Finding the pressure that gives InAg5Sn2 (Pmm2) a set density

At which pressure does the density of InAg5Sn2 (Pmm2) come to 9.63 g/cm³, within 0.02 g/cm³? We find out with SCAN in VASP. We can run the calculation only at 0, 1, 2 and 4 GPa.

We begin with 1 GPa. This gives 9.52 g/cm³. Here pressure raises the density. Our result is too low, so 4 GPa is the sensible next step. It yields 9.82 g/cm³.

We draw a straight line through the last two results. It hits the target near 2.1 GPa. We run at 2 GPa, the closest setting, and get 9.63 g/cm³. That is close enough to 9.63 g/cm³, and we stop here after three runs.

Read the table from top to bottom to follow the runs as they happened.

| pressure (GPa) | density (g/cm³) |
|---|---|
| 1 | 9.52 |
| 4 | 9.82 |
| 2 | 9.63 |